The aim of this search is a volume per atom of 19.8 Å³ within 0.9 Å³ among 12 crystals that contain bismuth. The volume per atom of each candidate was calculated individually with PBE in VASP 6.6.1. The table below gives the known mean atomic mass for every candidate.

| candidate | structure | mean atomic mass (u) |
|---|---|---|
| MnFeBi2O6 | P4/mmm | 62.5 |
| InTlBi2F8 | Cm | 74.1 |
| In2Pt8Bi | P4/mmm | 181.8 |
| Ta4AgBiO12 | P-1 | 68.5 |
| ScBiN2 | C2/m | 70.5 |
| Ag3Bi | Cu3Au type | 133.1 |
| GaCu6Bi | Pmm2 | 82.5 |
| Na2MnZnBi2 | P-4m2 | 97.4 |
| NaRu2BiO6 | R3 | 53.0 |
| Mn8Zn7RuBi8 | Fm-3m | 111.3 |
| Ga2In2Bi3As | R3m | 133.9 |
| LaHf3Bi5 | P-62m | 191.0 |

In earlier results for crystals that contain bismuth, the ones whose mean atomic mass is higher mostly have a volume per atom that is larger. This trend, which I apply only within crystals that contain bismuth, guided the choice. Starting with Ta4AgBiO12, I obtain 17.2 Å³. Because this is too low, I picked GaCu6Bi next, with a higher mean atomic mass (82.5 u). The calculation yields 14.7 Å³. The result for GaCu6Bi moved away from the target, contrary to the rule of thumb, so the mean atomic mass is clearly not the only factor. I continued the search from here. Since the result falls short of the target, the next candidate has a higher mean atomic mass. I took Mn8Zn7RuBi8 (111.3 u) and obtained 20.1 Å³. That is within the tolerance of the target, and I stopped the search at this crystal.